This record addresses the following question: at which pressure does the minimum direct gap of ZnSiN2 (P3m1) reach 0.77 eV, within 0.01 eV? The answer is determined by calculations with PBE in VASP 6.6.1. The search is restricted to the computed settings, namely 0, 1.5, 3, 4.5 and 6 GPa.

A first calculation at 0 GPa gives 0.61 eV.

A value that is too low at the outermost setting leaves only one direction open. This was the outcome of the first run, and the search continued with 1.5 GPa, which gave 0.65 eV.

A straight line through the last two runs reaches the target at about 6.0 GPa. The nearest available setting is 6 GPa, which gives 0.77 eV.

The search therefore ends, having required three runs in total.